Using r2SCAN in the unnamed plane-wave code, we calculate the minimum direct gap of 15 crystals of space group Cmc2_1 one by one until one reaches 2.035 eV within 0.200 eV. The table below lists the volume per atom of every candidate from earlier calculations.

| candidate | volume per atom (Å³) |
|---|---|
| NbBiO4 | 13.91 |
| Ag2SnSeS2 | 25.61 |
| Sr2YInTe5 | 34.77 |
| MgZn2Te3 | 30.26 |
| HC2N3 | 5.76 |
| TaAlO4 | 11.86 |
| Ba2MgAs2 | 32.76 |
| ZnPbF4 | 13.89 |
| Zn2CdSeS2 | 22.33 |
| Cd3TeSe2 | 30.86 |
| Mg2AsN3 | 11.97 |
| VZn2N3 | 11.46 |
| Ge2N2O | 13.80 |
| MgCd2Se3 | 27.97 |
| InB2N3 | 8.33 |

The search draws on earlier results for crystals of space group Cmc2_1, in which the minimum direct gap is mostly smaller where the volume per atom is larger.

We begin with Ba2MgAs2, which gives 1.326 eV. Too low. The next candidate, MgCd2Se3, has a smaller volume per atom (27.97 Å³) and yields 1.751 eV. A linear estimate from the last two results suggests a volume per atom of about 24.77 Å³. Among those left, Ag2SnSeS2 is closest with 25.61 Å³. Its result is 0.459 eV. The result for Ag2SnSeS2 moves away from the target, against the rule of thumb, so the volume per atom is not all that counts. The search goes on. Since the value lies below the target, we choose a smaller volume per atom and calculate NbBiO4 (13.91 Å³), which gives 3.151 eV. The result exceeds the target. We therefore pick Zn2CdSeS2, whose volume per atom is larger at 22.33 Å³, and obtain 2.013 eV. This crystal meets 2.035 eV, and the search concludes.